Biaxial strain in the (010) plane needed for a given mean nearest-neighbour distance in YScAl2N4 (P2/m)

This entry records a search for the biaxial strain in the (010) plane at which YScAl2N4 (P2/m) attains a mean nearest-neighbour distance of 2.116 Å to within 0.005 Å, using PBEsol in Quantum ESPRESSO 7.5. Calculations for this entry are available only at -4.5, -3, -1.5 and 0 %.

Starting at 0 %, the calculation gives 2.142 Å. So far the result is too high. It is known that stretching a crystal usually moves its atoms apart, so −1.5 % is the natural next step, and it gives 2.116 Å. The result lies within the allowed deviation from the target, so the search ends after two runs.